Control of the maximum zone-centre phonon frequency without LO shift of NaBiS2 (R-3m) through the biaxial strain in the (0001) plane

Using PBEsol in VASP 6.6.1, we searched for the biaxial strain in the (0001) plane at which NaBiS2 (R-3m) has a maximum zone-centre phonon frequency without LO shift of 256.8 cm⁻¹, within 0.7 cm⁻¹. Only -1.6, -0.8, 0, +0.8 and +1.6 % are available as settings for the runs.

The run at 0 % gives 252.8 cm⁻¹. The value is too low, and one run does not show which way to go. A run at +0.8 % gives 249.2 cm⁻¹. A straight line through the last two runs points to about -0.89 %. The run at -0.8 %, the nearest setting, gives 256.5 cm⁻¹. The search stops here, since the result matches 256.8 cm⁻¹ within the tolerance.